This section records a search for the pressure at which the volume per atom of SrPd2As2 (I4/mmm) equals 18.3 Å³ to within 0.1 Å³. All runs used LDA in VASP 6.6.1. My runs can be set up at 0, 2, 4 and 8 GPa and nowhere else.

I started at 0 GPa, which gives 19.0 Å³. So far the value is too high. Since pressure lowers the volume per atom, I moved to 4 GPa, which gives 18.3 Å³. I accepted this value, since it lies within the tolerance, and made no further runs.